Which of 11 crystals of space group P-6m2 has a Debye temperature of 305.56 K, within 20.00 K? We calculate the Debye temperature one candidate at a time with SevenNet-0 in SevenNet 0.13.0. The table below gives the known mean atomic mass of every candidate.

```
candidate	mean atomic mass (u)
Zr4AlPb	100
VW2N3	77
Ni2BiSb	112
VMo2N3	47
Zr3Hf4Al	127
ZrVN2	43
YFeNiPt3	131
VCr2N3	33
Co4NiGe	61
Co3Ni5Ru2	67
TaW2N3	98
```

Earlier results for crystals of space group P-6m2 show that those with a higher mean atomic mass mostly have a lower Debye temperature. We use this to guide the choice.

The calculation for VW2N3, our first candidate, gives a Debye temperature of 417.42 K.

The last value is too high. A higher mean atomic mass points to TaW2N3, at 98 u, which gives 377.43 K.

That result is too high, so a crystal with a higher mean atomic mass comes next: Zr4AlPb, whose mean atomic mass is 100 u. It gives 178.20 K.

The search ends here without a match. Going by the results so far and the rule that guided the search, the crystal we want should have a mean atomic mass between 98 u and 100 u, but none of the untried candidates falls in that range. The closest result came from TaW2N3, at 377.43 K.